To find the share of Sb replaced by As that gives Al3GaIn2Sb6 (Cm) a mean nearest-neighbour distance of 2.51 Å (within 0.01 Å), I ran UPET with PET-OMat-S at several settings. Keep in mind that the settings are limited to 0, 16.7, 66.7, 83.3 and 100 %.

The starting point was 0 %, which gave 2.72 Å. My first run was at an end of the range. The value came out too high. That leaves settings on one side only, so I moved to 16.7 %. It gives 2.66 Å. Drawing a straight line through the last two points gives about 58 %. The closest I could run was 66.7 %, which gave 2.55 Å. A linear estimate from the last two runs puts the target near 85 %. I used 83.3 %, the closest setting available. The result was 2.53 Å. A straight line through the two latest results hits the target near 100 %. The nearest setting is 100 %, and there the result was 2.51 Å. This lies within the tolerance of the target. The search took five runs.